What biaxial strain in the (001) plane brings the density of Ag3As (Pmm2) to 9.225 g/cm³? We accept anything within 0.010 g/cm³ and find it with optB86b-vdW calculations in VASP. The settings we can run are -2, -1, 0, +1 and +2 %, and those are the only ones available to us.

We begin at +1 %, which gives 9.283 g/cm³.

Here the physics tells us where to go: stretching a crystal usually lowers its density. Our value is too high, so we step to +2 % and get 9.221 g/cm³. That is within the tolerance, and the search stops after two runs.